## Finding the pressure at which Al2Ga2AsP3 (Pm) has the desired volume per atom

The aim is to find the pressure at which the volume per atom of Al2Ga2AsP3 (Pm) comes to 21.884 Å³, within 0.030 Å³. Calculations with GFN1-xTB in tblite are used for this. Runs can be carried out at the following settings only: 0, 0.5, 1, 1.5 and 2 GPa.

Starting at 0 GPa, the result is 22.040 Å³. The value obtained is too high. Physically, pressure lowers the volume per atom. The search accordingly proceeds to 0.5 GPa, with a result of 21.868 Å³. This is within the tolerance, and the search ends here. By interpolation between the runs, the exact value of 21.884 Å³ corresponds to about 0.453 GPa.